In this example we search 9 crystals of space group I-42m that contain selenium for a minimum direct gap of 0.839 eV, allowing 0.090 eV, and we calculate the minimum direct gap of one candidate at a time with HSE06 in the unnamed plane-wave code. The crystal structures used here had been relaxed beforehand with r2SCAN.

For each candidate the mean atomic mass is already known, as the following table shows.

```
candidate,mean atomic mass (u)
CdAg2SiSe4,84.0
Cu2HgSnSe4,95.3
Mg2GaAgSe4,67.8
BaNa2SiSe4,65.9
CdAg2SnSe4,95.3
MgCu2SnSe4,73.2
AlAgHg2Se4,106.5
Mg2AlAgSe4,62.4
CdAg2GeSe4,89.6
```

Among crystals of space group I-42m that contain selenium, a higher mean atomic mass has mostly gone together with a smaller minimum direct gap in earlier results. We use this trend to decide which candidate to try next. For the first candidate, CdAg2SnSe4, the minimum direct gap comes to 0.698 eV. As the last result is too low, we pick CdAg2GeSe4, whose mean atomic mass of 89.6 u is lower, and find 0.846 eV. That falls within the tolerance, so the search ends here with this crystal after two runs.